Search over strain along [0001] under uniaxial stress for a given band gap of Zr3Si5C8 (P3m1)

The question is which strain along [0001] under uniaxial stress brings the band gap of Zr3Si5C8 (P3m1) to 1.438 eV, with a tolerance of 0.006 eV. It is answered with HSE06 calculations in VASP. The crystal structures were relaxed with PBE before these calculations. The available settings are limited to -1, 0, +1 and +2 %.

At 0 %, the first calculation gives 1.513 eV. A second run at +1 % is needed to establish the direction, since the first value is too high. It gives 1.475 eV. A linear estimate based on the last two runs gives roughly +2.0 %. The next run uses +2 %, nearest to that, and yields 1.438 eV. With this result the target of 1.438 eV is met within the tolerance, after three runs in total.